Calculations with PBEsol in the unnamed plane-wave code are used to find at which biaxial strain in the (001) plane the mean nearest-neighbour distance of PaInRu2 (Heusler) equals 2.8706 Å, within 0.0007 Å. Calculations are available only at -1.6, -0.8, 0, +0.8 and +1.6 %.

Starting at 0 %, the result is 2.8584 Å.

The value found up to this point is too low. Stretching a crystal usually moves its atoms apart, so the search moves to +1.6 %, where the result is 2.8703 Å. The result is within the tolerance, and with that the search is complete after two runs.